A crystal with a set band gap, sought among crystals that contain gallium

A search is made among 8 crystals that contain gallium for a band gap of 0.66 eV, within 0.03 eV. One candidate at a time is calculated, with PBE+D3(BJ)+SOC in SIESTA 5.4.2. The geometries used here come from an earlier relaxation with PBE.

The mean atomic mass of each candidate is already known and is listed below.

```
candidate         mean atomic mass (u)
GaInSb2 (Pmc2_1)                 107.0
GaInN2 (Pmn2_1)                   53.1
GaIn3P4 (P-4m2)                   67.3
Al3GaAsP3 (Cm)                    39.8
GaInP2 (Pmc2_1)                   61.6
GaInN2 (Pmc2_1)                   53.1
GaIn3AsP3 (Cm)                    72.8
AlGaIn2AsP3 (Cm)                  61.8
```

Among crystals that contain gallium, a higher mean atomic mass has mostly gone with a smaller band gap in earlier results. The choice is guided by this.

1. First candidate: AlGaIn2AsP3. Result: 0.80 eV.
2. The value lies above the target. A higher mean atomic mass is therefore sought, and GaIn3P4, at 67.3 u, gives 0.68 eV.

This crystal matches the target, so the search is stopped. Total: two runs.